This search runs through 10 films with (10-10) faces one at a time, calculating the maximum atomic spin moment with PBE in VASP, until one gives 3.2 μB within 0.1 μB. Earlier calculations give the density of states near the Fermi level of each candidate:

```
candidate	crystal structure	film	DOS within 0.2 eV of the Fermi level (states/eV per atom)
TiFeS2(10-10)	P-3m1	5.8 Å	0.86
Ni2Pd(10-10)	CdI2 type	9.1 Å	1.63
CrSb(10-10)	NiAs type	10.4 Å	0.46
CrGeTe2(10-10)	–	11 Å, Te at the surface	0.35
Co4Rh(10-10)	–	11 Å, Rh at the surface	1.03
NiPd(10-10)	P-3m1	7.0 Å	1.70
Fe2Si(10-10)	P-3m1	13.6 Å	0.68
CoAg(10-10)	R-3m	3.9 Å	1.63
Ti3CoO2(10-10)	–	10 Å, Co at the surface	0.37
Co(10-10)	P6_3/mmc	4.3 Å	1.14
```

The search is guided by earlier results for films with (10-10) faces, in which a higher density of states near the Fermi level mostly came with a smaller maximum atomic spin moment.

First, Co(10-10) is calculated. Result: 1.8 μB.

This is too low, so the next candidate has a lower density of states near the Fermi level: CrGeTe2(10-10), with 0.35 states/eV per atom. It gives 3.7 μB.

A straight line through the last two results puts the target at a density of states near the Fermi level of about 0.56 states/eV per atom. Of the remaining candidates, CrSb(10-10) comes nearest (0.46 states/eV per atom) and gives 3.1 μB.

The search ends with this crystal.